Which of 11 crystals that contain boron has a minimum direct gap of 1.60 eV, within 0.09 eV? This is found by calculations with SCAN in VASP 6.6.1, one candidate at a time. Relaxation of the structures was done beforehand, with PBEsol.

The table below gives the known mean atomic mass of every candidate.

| candidate | mean atomic mass (u) |
|---|---|
| B3PN2 (I-4m2) | 15.2 |
| Ga2InBP4 (Pm) | 48.6 |
| Ga2InBN4 (Pm) | 40.1 |
| AlGaB2N4 (R3m) | 21.8 |
| Al2InB3N6 (P3m1) | 23.8 |
| AlBPN (R3m) | 20.7 |
| B3AsN2 (I-4m2) | 22.6 |
| B2PN (R3m) | 16.7 |
| GaIn2BN4 (P3m1) | 45.8 |
| Sc2BN3 (P3m1) | 23.8 |
| Li4BN2Cl (P4/mmm) | 12.8 |

It has been found for crystals that contain boron that, where the mean atomic mass is higher, the minimum direct gap is mostly smaller. This guides the search.

For Ga2InBP4, taken first, a minimum direct gap of 0.67 eV is found.

This is too low. So a crystal with a lower mean atomic mass is taken next: Ga2InBN4, with 40.1 u. It gives 1.59 eV.

The crystal sought has therefore been found.